For Ag (hcp), which strain along [1-100] under uniaxial stress gives a volume per atom of 16.84 Å³? A result within 0.01 Å³ counts. We find out with PBEsol in VASP 6.6.1. Only a fixed set of settings can be run: 0, +1, +2 and +3 %.

We start at 0 %. The result is 16.70 Å³. The last value was too low. Since stretching a crystal usually gives it more volume, the right move is toward +1 %. The result there is 16.75 Å³. From the last two runs, a linear estimate puts the target at about +2.8 %. We take +3 %, the closest available. It gives 16.84 Å³. That is within the tolerance, so the search stops here.